This search covers 8 crystals that contain bromine. The aim is an effective electron mass of 0.587 mₑ, with a tolerance of 0.020 mₑ, and the effective electron mass is computed with r2SCAN in the unnamed plane-wave code for one candidate at a time. We start from the band gap of each candidate, which earlier calculations provide:

| candidate | band gap (eV) |
|---|---|
| Ag5BrCl4 (I4/mmm) | 1.2 |
| ThBrN (P4/nmm) | 3.0 |
| CsRbPb2IBr2Cl3 (Pmm2) | 2.0 |
| CuAgBr2 (P3m1) | 0.7 |
| Ag3Br2Cl (P-3m1) | 1.3 |
| K2BrClO6 (R3m) | 4.8 |
| CsBr (CsCl type) | 5.2 |
| CsBa2AsBr2 (P-6m2) | 1.4 |

Within crystals that contain bromine, earlier results link a larger band gap to a larger effective electron mass in most cases. This relation shapes the choice of candidates.

Our first calculation was for CuAgBr2. Its effective electron mass is 0.195 mₑ. Too low. We therefore moved to a larger band gap and took ThBrN, with 3.0 eV. It yields 0.798 mₑ. The last two results define a straight line that reaches the target at a band gap of about 2.2 eV. Among those left, CsRbPb2IBr2Cl3 is closest (2.0 eV), and its result is 0.246 mₑ. After three runs, we stop here without a suitable crystal. To meet the target of 0.587 mₑ, the band gap should lie between 2.0 eV and 3.0 eV, as both our results and the search rule indicate. No remaining candidate has band gap in that interval. The closest we came was ThBrN, with 0.798 mₑ.